Biaxial strain in the (001) plane needed for a target density of HfCoNiSi2 (I-4m2)

Which biaxial strain in the (001) plane brings the density of HfCoNiSi2 (I-4m2) to 8.92 g/cm³, within 0.02 g/cm³? Calculations with PET-OMat-S, done in UPET, settle this. The available settings are -2.4, -1.2, 0, +1.2 and +2.4 %. No other setting can be run.

At 0 %, the first run gives 8.71 g/cm³. The value so far is too low. Since stretching a crystal usually lowers its density, the next setting is −1.2 %. It gives 8.81 g/cm³. The last two runs define a straight line. It meets the target near −2.5 %. The closest setting is −2.4 %, which gives 8.92 g/cm³. This is close enough. The search stops.